**A screen of crystals that contain cadmium for a chosen minimum direct gap**

The question was which of 13 crystals that contain cadmium had a minimum direct gap of 2.9 eV, within 0.1 eV. We calculated the minimum direct gap one candidate at a time, with mBJ in VASP. Before these calculations, the structures were relaxed with PBEsol.

Each candidate came with a known mean atomic mass, shown below.

| candidate | structure | mean atomic mass (u) |
|---|---|---|
| CsCdN3O6 | R3 | 34.85 |
| Cd3TeSeS | P3m1 | 95.98 |
| Ti2CdSnO6 | R3 | 42.28 |
| CdHg2S3 | P3m1 | 101.63 |
| CdH2O2 | Cm | 29.28 |
| CdPdF6 | R-3 | 41.60 |
| KCdP | P4/nmm | 60.83 |
| Zn6Cd2TeSeS6 | Pm | 63.50 |
| CdSnO3 | Pnma | 55.82 |
| CdSnH2O4 | Pm | 37.14 |
| MgCdSn2O6 | R3 | 47.01 |
| Cd2SeS | Cm | 83.96 |
| MgCdSn2O4 | Pm | 54.77 |

For crystals that contain cadmium, earlier data linked mean atomic mass and minimum direct gap. A higher mean atomic mass mostly came with a smaller minimum direct gap. That guided which candidate we tried. Ti2CdSnO6 was calculated first. The minimum direct gap was 2.2 eV. This was too low. We picked CdH2O2, with a lower mean atomic mass of 29.28 u. The result was 4.1 eV. Fitting a straight line to the last two results gave a mean atomic mass of about 37.49 u. The next run was on CdSnH2O4, with 37.14 u. The value was 2.9 eV. The crystal matched the target. We stopped here.